Question: at which biaxial strain in the (001) plane does the strain normal to the plane of Y3Sc2InN6 (Cm) come to 0.7 %, within 0.1 %? I answer it with PBEsol calculations in Quantum ESPRESSO 7.5. I have no settings other than -2, -1, +1 and +2 % to work with.

First run, at +1 %: -0.6 %. The value so far is too low. Since a crystal that is stretched in a plane usually gets thinner across it, I moved to -2 %, which gave 1.3 %. A straight line through the last two runs reaches the target at about -1.1 %. The nearest setting available is -1 %, which gives 0.6 %. This is close enough to 0.7 %. The search ends after three runs.